Aim: to find the biaxial strain in the (11-20) plane at which the density of GeSn2Te3 (P-3m1) reaches 6.389 g/cm³, within 0.020 g/cm³. Method: r2SCAN calculations in the unnamed code. The protocol allows calculations at -2, -1, 0, +1 and +2 % and at no intermediate or further settings.

At 0 % the first result is 6.288 g/cm³.
The current result is too low. It is known that stretching a crystal usually lowers its density, so the search moves to -2 %, where the value is 6.453 g/cm³.
Drawing a straight line through the two latest results puts the target near -1.2 %, so the next run is at -1 %. It gives 6.378 g/cm³.
With this result inside the tolerance, the search is concluded.